### Which biaxial strain in the (11-20) plane gives ThRu3Si2 (P6/mmm) the wanted mean nearest-neighbour distance

Here I determine the biaxial strain in the (11-20) plane at which ThRu3Si2 (P6/mmm) reaches a mean nearest-neighbour distance of 2.556 Å, within 0.002 Å, by calculation with PBEsol in the unnamed plane-wave code. Runs are only possible at 0, +1, +2 and +3 %.

At 0 % I obtain 2.545 Å. +2 % is the next setting I try, because the value is too low and stretching a crystal usually moves its atoms apart. It yields 2.561 Å. A straight line through the last two runs reaches the target at about +1.4 %. The nearest available setting is +1 %, which gives 2.553 Å. The results for +1 % and +2 % lie on either side of the target of 2.556 Å, and there is no setting between them. Neither is within the tolerance. The closer one is +1 %, with 2.553 Å. By linear interpolation the target corresponds to about +1.4 %.

All runs from the steps above are listed below in the order I made them.

| strain (%) | mean nearest-neighbour distance (Å) |
|---|---|
| 0 | 2.545 |
| 2 | 2.561 |
| 1 | 2.553 |